# The band gap of HfV2O7 (Pa-3) as a function of the biaxial strain in the (111) plane

We look for the biaxial strain in the (111) plane that brings the band gap of HfV2O7 (Pa-3) to 2.59 eV, with a tolerance of 0.01 eV. The calculations use PBEsol as implemented in Quantum ESPRESSO. Runs can be carried out at 0, +0.8, +1.6 and +2.4 % but not in between or beyond these settings.

Our first run is at 0 % and gives 2.64 eV. Next came +0.8 %, which gave 2.62 eV. It was chosen because the first run, made at the outermost setting, had produced a value that was too high, leaving only the settings on one side. The step helped, though not enough. Continuing to +1.6 % gives 2.59 eV. This is close enough to the target of 2.59 eV, within the tolerance, and the search ends after three runs.